For SiC (zinc blende), the biaxial strain in the (110) plane giving a band gap of 1.10 eV (within 0.01 eV) is determined by RPBE calculations in VASP 6.6.1. The available settings are limited to -2.25, -1.5, -0.75 and 0 %.

Starting at −1.5 %, the result is 1.21 eV. This is too high, and one run does not show which way to go. A second run at −2.25 % gives 1.10 eV. This is within tolerance of the target, 1.10 eV, and the search ends after two runs.